Which of 10 single layers reaches an in-plane Young's modulus of 84.12 N/m, within 4.00 N/m? Each candidate is calculated in turn with r2SCAN in GPAW. The following table gives, for each candidate, the mean nearest-neighbour distance obtained in earlier calculations.

```
candidate	mean nearest-neighbour distance (Å)
PbCl2	2.92
Ga6TeSe3S2	2.43
PbI2	3.26
PdTe2	2.60
PbBr2	3.06
InBr	2.95
MoSeS	2.45
MoSe2	2.53
WMoTe4	2.72
TiS2	2.43
```

In single layers, as earlier results show, the in-plane Young's modulus mostly falls as the mean nearest-neighbour distance rises, being lower where the mean nearest-neighbour distance is larger, and the choice follows this.

1. First, PbI2 is calculated, giving 14.63 N/m.
2. This result is too low, so a crystal with a smaller mean nearest-neighbour distance is taken next: WMoTe4, with a mean nearest-neighbour distance of 2.72 Å. It gives 86.96 N/m.

This is the crystal in question, and no further candidates need be examined.